Among 11 crystals of space group P-3m1, one is wanted with a longitudinal speed of sound of 4.523 km/s, give or take 0.200 km/s. The longitudinal speed of sound comes from PET-MAD-S 1.6 calculations in UPET, run for one candidate at a time.

The mean nearest-neighbour distance of each candidate comes from earlier calculations and is collected in the following table.

| candidate | mean nearest-neighbour distance (Å) |
|---|---|
| Ti3Mo3C2N4 | 2.1717 |
| Ta3WC2 | 2.1659 |
| TiAlWC | 2.2753 |
| KTlI2 | 3.5342 |
| CuAuSn2 | 2.6848 |
| KTlBr2 | 3.3184 |
| KTlCl2 | 3.1657 |
| K3Mg2CdF9 | 2.1736 |
| ZrHfVN3 | 2.1853 |
| CaCd2P2 | 2.6938 |
| Nb4Al2CN | 2.3472 |

As a guide, earlier results show that crystals of space group P-3m1 with a larger mean nearest-neighbour distance mostly have a lower longitudinal speed of sound.

The search starts with Nb4Al2CN, which gives 7.090 km/s. That is too high, so the next candidate has a larger mean nearest-neighbour distance: KTlCl2, with 3.1657 Å. It gives 2.829 km/s. A linear estimate from the last two results points to a mean nearest-neighbour distance of about 2.8403 Å. CaCd2P2, at 2.6938 Å, is the nearest of those left, and its result is 4.659 km/s. That is close enough to 4.523 km/s, which makes this the crystal the search was after.